**The biaxial strain in the (100) plane that brings Si3Ge5Sn2 (I-4m2) to the wanted volume per atom**

At what biaxial strain in the (100) plane does Si3Ge5Sn2 (I-4m2) reach a volume per atom of 24.981 Å³, to within 0.080 Å³? I run WC calculations in SIESTA 5.4.2 to answer that. I can run the calculations at -1.5, 0, +1.5 and +3 % and at no other settings.

The first result, at 0 %, is 24.487 Å³. The value so far is too low. Since stretching a crystal usually gives it more volume, I move to +3 %, which gives 25.524 Å³. A straight line through the last two results points to about +1.4 %. I run +1.5 %, the closest setting available, and it gives 25.037 Å³. That is within the tolerance, and the search stops here.